The question is which of 11 films that contain silicon has an ionisation energy of 6.816 eV, within 0.090 eV. I calculated the ionisation energy one candidate at a time with PBE in CP2K. For each candidate, the band gap is known from earlier calculations and is shown below.

| candidate | crystal structure | film | band gap (eV) |
|---|---|---|---|
| SnSiO4(110) | I4_1/amd | 9.3 Å | 1.728 |
| ZnSiN2(11-20) | R3m | 7.7 Å | 1.211 |
| Si3Ge2(100) | C2/m | 17.1 Å, H-capped | 0.906 |
| Si2N2O(010) | Cmc2_1 | 11.1 Å | 3.379 |
| SiGe2Sn(11-20) | R3m | 8.4 Å, H-capped | 0.956 |
| SiGe2Sn3(11-20) | P3m1 | 8.6 Å, H-capped | 0.701 |
| Si3Ge2C(11-20) | P3m1 | 3.6 Å | 0.549 |
| CdSiN2(11-20) | R3m | 6.3 Å | 0.675 |
| Si3N4(0001) | P6_3/m | 5.8 Å | 2.418 |
| ZrSiO4(100) | I-4m2 | 9.3 Å | 2.663 |
| NbSi2BiO8(100) | I-4m2 | 3.4 Å | 1.286 |

For films that contain silicon, earlier results show that those with a larger band gap mostly have a higher ionisation energy, so I used that to guide the choice. The first candidate is SnSiO4(110), and its ionisation energy comes out as 7.831 eV. Since the value is too high, the next choice is Si3Ge2(100), whose band gap is smaller at 0.906 eV. The result is 4.574 eV. A straight line through the last two results puts the target at a band gap of about 1.472 eV. Of the candidates left, NbSi2BiO8(100) comes nearest with 1.286 eV, and it gives 6.792 eV. So this crystal is the answer, after three runs.